Goal: find the shear strain ε_xy at which the energy above the undeformed crystal of YN (rock salt) reaches 2.6 meV/atom, within 0.4 meV/atom. Calculated with PBEsol in the unnamed plane-wave code. We can compute at +0.29, +0.57, +0.86, +1.14, +1.43, +1.71 and +2 % and at no other settings.

Initial setting +0.86 %. Got 1.7 meV/atom.

Value too low at this point. The energy rises as the crystal is deformed further, so we try +1.71 % next. The run gives 6.6 meV/atom.

The target sits between +0.86 % and +1.71 %. So +1.43 % next. Value: 4.6 meV/atom.

Target lies between the results at +0.86 % and +1.43 %. Next: +1.14 %, in between. It gives 2.9 meV/atom.

Close enough to 2.6 meV/atom. Search done after four runs.